At which biaxial strain in the (111) plane does the mean nearest-neighbour distance of InSb (zinc blende) reach 2.8393 Å, within 0.0020 Å? I answer this question with PBE calculations in VASP. For this question, I am limited to -2, -1, 0, +1 and +2 %.

I start with a run at 0 % and obtain 2.8735 Å. My result is too high at this point. Since stretching a crystal usually moves its atoms apart, the next setting should be −1 %. It gives 2.8565 Å. From the last two runs, a straight line suggests about −2.0 %. I take −2 %, the nearest available setting, which gives 2.8400 Å. The result is close enough to the target, so I end the search after three runs.